Calculations with PBE in GPAW, one candidate at a time, should find which of 11 films that contain indium has an ionisation energy of 6.704 eV within 0.060 eV.

Earlier calculations provide the following values of the band gap for the candidates.

\begin{tabular}{lrrr}
\hline
candidate & crystal structure & film & band gap (eV) \\
\hline
InP(10-10) & wurtzite & 3.6 Å & 1.7 \\
Al4InAs2P3(010) & Cm & 8.0 Å & 1.3 \\
In2PN(11-20) & P3m1 & 5.8 Å & 0.6 \\
Ga2InAs3(100) & I-4m2 & 6.2 Å & 0.3 \\
InAs(110) & zinc blende & 10.9 Å & 0.6 \\
NbInO4(001) & P2/c & 10.4 Å & 2.5 \\
AlInS3(10-10) & R-3 & 7.3 Å & 1.5 \\
InAgS2(110) & I-42d & 6.3 Å & 1.5 \\
Al2InSb2As(11-20) & P3m1 & 8.7 Å & 0.9 \\
GaIn2Sb3(010) & Imm2 & 13.8 Å & 0.3 \\
InCuO2(11-20) & R3m & 3.5 Å & 0.8 \\
\hline
\end{tabular}

The choice follows a trend from earlier results for films that contain indium: those with a larger band gap mostly have a higher ionisation energy. For GaIn2Sb3(010), the first candidate, the calculated ionisation energy is 4.451 eV. This is too low, so the next candidate has a larger band gap: NbInO4(001), with 2.5 eV. It gives 6.740 eV. This value meets the target of 6.704 eV, so the search has found its crystal.